To find the strain along [0001] under uniaxial stress for which the band gap of GaInSbAs (R3m) equals 0.61 eV within 0.02 eV, we run a series of HSE06 calculations in VASP. The geometries were taken from an earlier relaxation carried out with LDA. The calculations are limited to a fixed set of settings, namely 0, +1.5, +3 and +4.5 %.

At +4.5 %, the starting point, the result is 0.36 eV. Next came +1.5 %, which gave 0.62 eV. It was chosen because the first run, made at the outermost setting, had produced a value that was too low, leaving only the settings on one side. The result falls within the tolerance, which completes the search in two runs.